Runs with PBE+D3 in CP2K search for the strain along [11-20] under uniaxial stress that brings the volume per atom of In4Te2SeS (P3m1) to 32.70 Å³, within 0.01 Å³. The available settings are -1, -0.5, 0, +0.5 and +1 %, and nothing in between can be run.

A first calculation at +0.5 % returns 32.64 Å³. Because stretching a crystal usually gives it more volume, a value that is too low calls for a move toward +1 %. There the result is 32.70 Å³. Close enough to 32.70 Å³. The search stops after two runs.